Calculations with PBE in the unnamed code tell us at which pressure the density of ScPb2SbO6 (P4/mmm) equals 8.220 g/cm³ within 0.020 g/cm³. Only the settings 0, 2, 4, 6 and 8 GPa are available for a run, and the search stays within them.

At 0 GPa, the first calculation yields 8.157 g/cm³.

At this point the value is too low. The next run uses 4 GPa, because pressure raises the density, and it gives 8.378 g/cm³.

A linear estimate gives about 1.1 GPa. Since 2 GPa is the nearest available setting, we run it and get 8.271 g/cm³.

The target of 8.220 g/cm³ lies between the results for 0 GPa and 2 GPa, two neighbouring settings, but neither result falls within the tolerance. The closest is 2 GPa, with 8.271 g/cm³. A straight line between the two results reaches the target at about 1.1 GPa.